The question to be answered is at which biaxial strain in the (100) plane the volume per atom of GeSnTe2 (Cm) reaches 27.769 Å³, within 0.020 Å³. It is answered by calculations with LDA in VASP. Calculations can be carried out at the following settings only: -1.5, -1, -0.5 and 0 %.

A starting value of 27.900 Å³ is obtained at 0 %. It is known that stretching a crystal usually gives it more volume. With the current value too high, the setting is therefore moved to −1 %, and 27.719 Å³ is obtained. Drawing a straight line through the two most recent results places the target at about −0.72 %. The calculation is carried out at −0.5 %, the setting closest to this, giving 27.809 Å³. The search is ended without success. Although 27.769 Å³ is bracketed by the results for −1 % and −0.5 %, both lie outside the tolerance. The best available setting is −0.5 %, with 27.809 Å³, while interpolation suggests that the target would be reached at about −0.72 %.